### Searching crystals of three elements for a given band gap

Among 15 crystals of three elements, we look for one with a band gap within 0.10 eV of 2.63 eV. Calculations with PBE+D3(BJ) in CP2K are run for one candidate at a time.

For each candidate the formation energy is already known from earlier calculations:

\begin{tabular}{lr}
\hline
candidate & formation energy (eV/atom) \\
\hline
Zn2AsBr (R3m) & -0.3936 \\
AlB7N8 (Imm2) & -1.0043 \\
In3AsP2 (C222\_1) & -0.1916 \\
GaAlN2 (R3m) & -1.0093 \\
Ge5Sn2C5 (Pm) & 0.6967 \\
NaPbAs (P4/nmm) & -0.1047 \\
Cs3LiGe4 (Pnma) & -0.2745 \\
BaSiN2 (R3m) & -0.3407 \\
InCuO (C2/c) & -0.3811 \\
InAuO (Cmme) & -0.2328 \\
ZnSnN2 (R3m) & 0.1006 \\
Al5InN6 (Cm) & -1.2192 \\
NaLiCl2 (R-3m) & -1.9889 \\
ZnIn2O4 (spinel) & -1.5115 \\
In2CdSe4 (I-4m2) & -0.3736 \\
\hline
\end{tabular}

Among crystals of three elements, a higher formation energy mostly goes with a smaller band gap, according to earlier results. We use this to choose the next candidate. The first candidate is NaPbAs, with a band gap of 0.00 eV. The result is below the target. We therefore turn to a crystal with a lower formation energy, namely Al5InN6 (-1.2192 eV/atom), and obtain 2.66 eV. Its value matches the target of 2.63 eV within the tolerance, and the search stops after two runs.